Matching a target mean nearest-neighbour distance within a set of crystals that contain aluminium

This section searches 9 crystals that contain aluminium for a mean nearest-neighbour distance of 2.737 Å within 0.030 Å. Each candidate is calculated in turn with SevenNet-0 in SevenNet 0.13.0.

We start from the known mean atomic mass of the candidates, listed below.

```
candidate,mean atomic mass (u)
La2AlCoO6 (P4/mmm),45.97
AlGa4PN4 (Imm2),39.29
Al2CoPt (Heusler),76.99
AlCo (P2_13),42.96
Ti2AlCu (P3m1),46.57
BaSrAl8 (Cmmm),44.08
AlN (rock salt),20.49
Al3BAs2P2 (Pmm2),37.94
Sc2AlBiO6 (R3),42.19
```

Earlier results establish a rule that holds for crystals that contain aluminium: the mean atomic mass and the mean nearest-neighbour distance mostly rise together. This rule steers the search. The first candidate is AlN, and its mean nearest-neighbour distance comes out as 2.032 Å. The result is too low. A higher mean atomic mass points to Ti2AlCu, with 46.57 u, and the calculation gives 2.732 Å. The value lies within the tolerance, so this is the crystal in question and no further candidates need checking.